Among 8 crystals that contain germanium, a crystal with a minimum direct gap of 1.55 eV, within 0.10 eV, was sought. Candidates were calculated one after another using PBE0@PBE in GPAW 26.7.0. The geometries had been relaxed with a different method, PBEsol, prior to these calculations.

Each candidate is listed below with its mean atomic mass, which was known before the search.

| candidate | mean atomic mass (u) |
|---|---|
| SiGe3O8 (C2/m) | 31.2 |
| Si9Ge (Imm2) | 32.5 |
| Si5GeC6 (P31m) | 23.8 |
| Cs2GeSnCl6 (P4/m) | 67.0 |
| Cs2GeSnI6 (P4/m) | 121.9 |
| Hf2GePbO6 (P4/mmm) | 73.3 |
| Si2GeSnO8 (Pmmm) | 31.3 |
| Cs2GeSnBr6 (P4/m) | 93.7 |

Earlier results for crystals that contain germanium showed that those with a higher mean atomic mass mostly had a smaller minimum direct gap. This guided the choice of candidates. For the first candidate, Cs2GeSnI6, the calculated minimum direct gap was 1.30 eV. The result was below the target, so the next candidate had a lower mean atomic mass. This was Cs2GeSnBr6 (93.7 u), which gave 1.51 eV. With a result within the tolerance around the target of 1.55 eV, this crystal was taken as the match after two runs.